Which of 11 crystals that contain phosphorus has a transverse speed of sound of 2.30 km/s, within 0.07 km/s? To answer this, we run MACE-MPA-0 calculations in MACE 0.3.16, one candidate at a time. The table below lists the mean nearest-neighbour distance for each candidate, taken from earlier calculations.

| candidate | structure | mean nearest-neighbour distance (Å) |
|---|---|---|
| Al3Ga2AsP4 | Imm2 | 2.390 |
| ZrCoP | half-Heusler | 2.464 |
| Cu2PS4 | I-42m | 2.133 |
| SrAg4P2 | R-3m | 2.713 |
| GaIn3Sb3P | Pm | 2.650 |
| La2P | I4/mmm | 3.045 |
| Ga3InP4 | Cm | 2.409 |
| MgZr2P3Cl | P4/mmm | 2.589 |
| AlBPN | Pmc2_1 | 1.803 |
| MoAsP | Cmc2_1 | 2.344 |
| CaLaPO | R-3m | 2.503 |

For crystals that contain phosphorus, earlier results link a larger mean nearest-neighbour distance to a lower transverse speed of sound in most cases, and this guides the choice.

We begin the search with MoAsP. Its transverse speed of sound comes out as 3.57 km/s.

Because the result is too high, we move to a larger mean nearest-neighbour distance and choose La2P (3.045 Å). Its result is 2.34 km/s.

We reach the target with La2P, which gives 2.34 km/s, after two runs in total.